At what share of Se replaced by Te does the formation energy of Cd4Se3S (Pmm2) come to -0.4506 eV/atom, to within 0.0080 eV/atom? I looked for it with LDA, run in VASP 6.6.1. At the moment the only settings I can compute are 0, 33.3, 66.7 and 100 %.

At 100 %, the first result is -0.4164 eV/atom.

My first run sat at the very end of the available settings. Its value came out too high. So the search can only move in one direction. I ran 66.7 % next. The result is -0.4552 eV/atom. That is close enough to the target of -0.4506 eV/atom, and I stopped there.